### Finding the biaxial strain in its plane that gives CdI2 (single layer) a wanted mean nearest-neighbour distance

We look for the biaxial strain in its plane that brings the mean nearest-neighbour distance of CdI2 (single layer) to 3.0518 Å, allowing a deviation of 0.0020 Å. The runs are PBE calculations carried out in GPAW. Here the available settings are -2, -1, 0, +1 and +2 %, and results exist for no others.

We begin at 0 % and obtain 3.0315 Å. The result up to now is too low. It is known that stretching a crystal usually moves its atoms apart, so the setting should be changed in that sense, and we therefore try +1 %, obtaining 3.0418 Å. On a straight line through the last two points, the target lies at about +2.0 %. The closest setting we can use is +2 %, and there the result is 3.0523 Å. This meets the target of 3.0518 Å: at +2 % the result is 3.0523 Å, after three runs in all.